Target: a shortest interatomic distance of 2.654 Å for GaSb (zinc blende), within 0.001 Å, reached by adjusting the uniaxial strain along z. Method: r2SCAN, in the unnamed code. Calculations are available only at the following settings: -1.25, -0.3, 0 and +1.39 %.

Starting at -1.25 %, the result is 2.645 Å. The value so far is too low. Since stretching a crystal usually moves its atoms apart, the next run moves to -0.3 %, which gives 2.653 Å. This value satisfies the tolerance, so the protocol stops at this point.